## Adjustment of share of Cl replaced by I to meet a density specification for NaCl (rock salt)

Target: a density of 3.28 g/cm³ for NaCl (rock salt), within 0.07 g/cm³. The setting varied is share of Cl replaced by I, and the density is calculated with PBE using VASP. Runs are available only at 0, 25, 50, 75 and 100 %.

First, at 100 %: 3.60 g/cm³. Run one was made at the end of the range and returned too high a value. That leaves settings on one side only. 75 % comes next and gives 3.28 g/cm³. Since this is within tolerance, the search ends after two runs.